### Adjustment of biaxial strain in the (001) plane to meet a mean nearest-neighbour distance specification for NiSi (Pmmn)

Target: a mean nearest-neighbour distance of 2.341 Å for NiSi (Pmmn), within 0.002 Å. The setting varied is biaxial strain in the (001) plane, and the mean nearest-neighbour distance is calculated with PBE using VASP 6.6.1. Only the following settings can be checked: 0, +1.2, +2.4 and +3.6 %.

The first run, at 0 %, gives 2.353 Å.

The first run used the setting at one end of the range, and its value came out too high. Only settings on one side remain, so +1.2 % is next. It gives 2.341 Å. With 2.341 Å at +1.2 %, the target is reached in two runs.